Candidates: 11 crystals of space group C2/c. Target mean nearest-neighbour distance 1.979 Å ± 0.040 Å. One calculation per candidate, PET-OMat-S, UPET 0.3.1.

Table of candidates with mean atomic mass, known in advance:

| candidate | mean atomic mass (u) |
|---|---|
| In2Co | 96.19 |
| GeO2 | 34.88 |
| RhRu2 | 101.68 |
| Ni2Pd | 74.60 |
| Ag2CO3 | 45.96 |
| SnO2 | 50.24 |
| NaCu3F7 | 31.51 |
| Sc3InN4 | 38.21 |
| AgSbS2 | 73.44 |
| FeP4 | 35.95 |
| SiO2 | 20.03 |

For crystals of space group C2/c, earlier results give a trend: where the mean atomic mass is higher, the mean nearest-neighbour distance is mostly larger. The choice of candidates follows this.

1. The first candidate, RhRu2, gives 2.661 Å.
2. Above target, so lower mean atomic mass next: SnO2, mean atomic mass 50.24 u, gives 1.986 Å.

That meets the target of 1.979 Å, so this crystal is the one looked for. Stopped after two runs.